Which of 9 films that contain indium had a surface energy of 0.679 J/m², within 0.030 J/m²? To find out, we calculated the surface energy of one candidate at a time, using PET-OMat-S in UPET 0.3.1. The following table shows the mean nearest-neighbour distance for each candidate, taken from earlier calculations.

\begin{tabular}{lrrr}
\hline
candidate & crystal structure & film & mean nearest-neighbour distance (Å) \\
\hline
InHgPSe(11-20) & R3m & 10.5 Å & 2.56 \\
GaInO3(001) & C2/m & 11.8 Å & 1.92 \\
Al4InSb5(11-20) & R3m & 6.6 Å & 2.70 \\
Al2InAsP2(100) & Imm2 & 8.0 Å & 2.40 \\
Li3In2(10-11) & R-3m & 3.9 Å & 2.90 \\
Ga2InAsP2(100) & Imm2 & 6.1 Å & 2.42 \\
InAgAu3(11-20) & P3m1 & 4.6 Å & 2.82 \\
Al3In3SbAs3P2(10-10) & P31m & 12.4 Å & 2.48 \\
Sc2InN3(100) & C2/m & 9.5 Å & 2.18 \\
\hline
\end{tabular}

Our choice was guided by earlier results for films that contain indium. In those, a larger mean nearest-neighbour distance had mostly come with a lower surface energy.

Our first calculation was for Al3In3SbAs3P2(10-10), which gave 0.477 J/m². This was too low, so next we chose a crystal with a smaller mean nearest-neighbour distance: Ga2InAsP2(100), whose mean nearest-neighbour distance is 2.42 Å. It gave 0.618 J/m². We drew a straight line through the last two results. It reached the target at a mean nearest-neighbour distance of about 2.39 Å, so we took Al2InAsP2(100), the closest remaining candidate at 2.40 Å. It gave 0.682 J/m². Its result fell within the tolerance of the target, and we ended the search after three runs.